Target: a volume per atom of 25.0 Å³, within 0.5 Å³, among 11 crystals of space group R3m. Each candidate is calculated separately with PET-OMat-S in UPET 0.3.1. For all candidates the mean atomic mass is available in advance, as listed below.

```
candidate   mean atomic mass (u)
TiSn3Se4S4                    71
B4Sb2PN                       41
ZnAlAuO4                      50
TiNbMoC2                      52
In2Au2PdSb                   142
KCrSe2                        62
TaNb2VN4                      59
Mg2Zn3O5                      32
TiTaNb2Co8                    74
SiSn                          73
InCu2BiSb2                   116
```

Among crystals of space group R3m, a higher mean atomic mass mostly goes with a larger volume per atom, according to earlier results. The choice of the next candidate follows this trend.

The search begins with Mg2Zn3O5, for which the calculated volume per atom is 12.3 Å³. Since the result falls short of the target, the search turns to SiSn, whose mean atomic mass is higher, at 73 u. Its result is 27.8 Å³. The straight line through the two latest results reaches the target near a mean atomic mass of 66 u. The nearest candidate left is KCrSe2, at 62 u, which gives 24.0 Å³. The result is too low. TiSn3Se4S4, with a higher mean atomic mass of 71 u, follows and gives 25.1 Å³. This crystal satisfies the tolerance for the target value 25.0 Å³, which ends the search after four runs.